**The strain along [001] under uniaxial stress at which LiF (rock salt) reaches a chosen volume per atom**

For LiF (rock salt), the volume per atom is to be brought to 8.341 Å³, within 0.005 Å³, by choosing the strain along [001] under uniaxial stress. Calculations with PET-OMat-S in UPET 0.3.1 at different settings settle the question. Calculations are available only at -0.8, 0, +0.8 and +1.6 %, so the answer has to be chosen from among these settings.

We begin at 0 % and obtain 8.370 Å³.

As the value we have is too high, we use the fact that stretching a crystal usually gives it more volume to decide where to go next. This points to −0.8 %, for which the calculation gives 8.338 Å³.

This is within the tolerance, so the search ends here after two runs.